Here the biaxial strain in the (001) plane serves as the setting to be tuned. The goal is a minimum direct gap of 3.14 eV for P3N5 (Imm2), within 0.01 eV, as calculated with PBE+D3(BJ) in SIESTA. Each crystal structure had first been relaxed using LDA. The calculations are available only at the following settings: -3.6, -2.4, -1.2 and 0 %.

Starting at -3.6 %, the calculation returns 2.92 eV. The first run was made at an extreme setting. Its result was too low. This left only the settings on one side as candidates. The next choice was -1.2 %, which gave 3.09 eV. A linear estimate from the last two results points to about -0.5 %. The run at 0 %, the closest available setting, gives 3.14 eV. The target was 3.14 eV, and this result lies within the tolerance. The search therefore ends.